# In2O3 (Ia-3): matching a target strain normal to the plane by varying the biaxial strain in the (001) plane

We searched for the biaxial strain in the (001) plane that gave In2O3 (Ia-3) a strain normal to the plane of -1.250 %, within 0.200 %. The calculations used MACE-MPA-0 in MACE 0.3.16. We could run the calculations at -2.4, -1.2, +1.2 and +2.4 % and at no other settings.

A first run at +2.4 % came out at -2.317 %. We had a value that was too low. The physics was clear: a crystal that is stretched in a plane usually gets thinner across it. So -1.2 % came next. Its result was 1.152 %. Fitting a straight line to the last two points gave about +1.3 %. At +1.2 %, the nearest available setting, the value was -1.156 %. The target was -1.250 %, and this result fell within the tolerance. The search ended.